## Selecting one of the crystals of space group Cm that contain tin by its maximum zone-centre phonon frequency without LO shift

The question is which of the 12 crystals of space group Cm that contain tin reaches a maximum zone-centre phonon frequency without LO shift of 364.48 cm⁻¹ within 20.00 cm⁻¹. Each candidate gets its own calculation with PET-OMat-S in UPET 0.3.1.

Known beforehand is the mean atomic mass of every candidate:

| candidate | mean atomic mass (u) |
|---|---|
| Ni3CuSn2Bi | 98.0 |
| Si4Ge7Sn | 61.6 |
| AgSnSb3 | 118.4 |
| Cs4SnPbSe6 | 110.9 |
| Si2GeSnC2 | 45.3 |
| Ga3Sn | 82.0 |
| Au3Sn2Sb2 | 153.1 |
| SiSn3C2 | 68.0 |
| ZnCu2SnSe3S | 72.5 |
| SiGe8Sn | 72.8 |
| GeSnPb3 | 162.6 |
| TiReSnTe6 | 124.3 |

Earlier results on crystals of space group Cm that contain tin give a trend. Where the mean atomic mass is higher, the maximum zone-centre phonon frequency without LO shift is mostly lower. The choice of candidate follows it.

The first candidate is Si2GeSnC2. Its maximum zone-centre phonon frequency without LO shift comes out at 754.00 cm⁻¹. This is above the target. A candidate with a higher mean atomic mass is needed, and Ni3CuSn2Bi (98.0 u) is chosen. It gives 226.58 cm⁻¹. The linear estimate from the last two results is a mean atomic mass of about 84.2 u. Among the remaining candidates, Ga3Sn is nearest, with 82.0 u. The result is 212.39 cm⁻¹. The result for Ga3Sn moved away from the target, against the rule of thumb. So the mean atomic mass is not all that counts. The search goes on. Since the value is too low, the next candidate should have a lower mean atomic mass. We take Si4Ge7Sn (61.6 u) and find 438.06 cm⁻¹. A straight line through the last two results puts the target at a mean atomic mass of about 68.3 u. Of the candidates left, SiSn3C2 is closest, at 68.0 u. It gives 911.31 cm⁻¹. This is a step away from the target, contrary to the rule of thumb. The mean atomic mass of SiSn3C2 did not predict it well. The search continues. Since the value is above the target, SiGe8Sn follows, with its higher mean atomic mass of 72.8 u. It gives 361.40 cm⁻¹. This crystal is the one sought. No further candidates need checking.